I looked for the volume per atom at which the pressure of Na (Pm-3m) hits 1.1 GPa (tolerance 0.1 GPa), using LDA in VASP. Runs are only available at 31.61, 35.718, 35.921, 37.357, 38.794 and 40.231 Å³.

Starting at 40.231 Å³: -0.7 GPa. Since a smaller volume means a higher pressure and the value so far is too low, 35.921 Å³ is the next setting to try. It gives -0.1 GPa. Right direction, but not far enough, so next is 35.718 Å³: 0.0 GPa. Drawing a straight line through the last two results gives about 33.49 Å³. At 31.61 Å³, the closest setting, the result is 1.1 GPa. That is close enough, so the search stops after four runs.